Debye temperature among crystals of space group P-43m

The target is a Debye temperature of 427.4 K, within 30.0 K. The candidates are 14 crystals of space group P-43m. They are calculated one after the other with GFN1-xTB in tblite 0.8.0.

Already known for all candidates is the mean atomic mass, listed here:

\begin{tabular}{lr}
\hline
candidate & mean atomic mass (u) \\
\hline
B4As3N & 35.3 \\
Ge3C5 & 34.7 \\
Si4Ge3C & 42.8 \\
B4AsN3 & 20.0 \\
Ga3AlAs4 & 67.0 \\
Al4As3P & 45.5 \\
Si5Sn3 & 62.1 \\
Si3GeC4 & 25.6 \\
B4AsP3 & 26.4 \\
Ge7Sn & 78.4 \\
Ga4AsP3 & 55.8 \\
Ge3Sn5 & 101.4 \\
Al4AsP3 & 34.5 \\
LiAg3Cl4 & 59.0 \\
\hline
\end{tabular}

We rely on a trend seen in crystals of space group P-43m. There, the Debye temperature is mostly lower when the mean atomic mass is higher. The trend applies only to crystals of space group P-43m.

1. We start with Ge3C5, which gives 764.8 K.
2. Too high. Next comes LiAg3Cl4, whose mean atomic mass is higher at 59.0 u. Its result is 132.0 K.
3. The last two results, joined by a straight line, suggest a mean atomic mass of about 47.7 u. Next is Al4As3P, whose mean atomic mass of 45.5 u comes nearest. It gives 352.5 K.
4. A straight line through the two latest results hits the target at a mean atomic mass of roughly 40.9 u. The best match left is Si4Ge3C with 42.8 u. Its value is 440.4 K.

The result matches the target within the tolerance. The search ends with this crystal after four runs.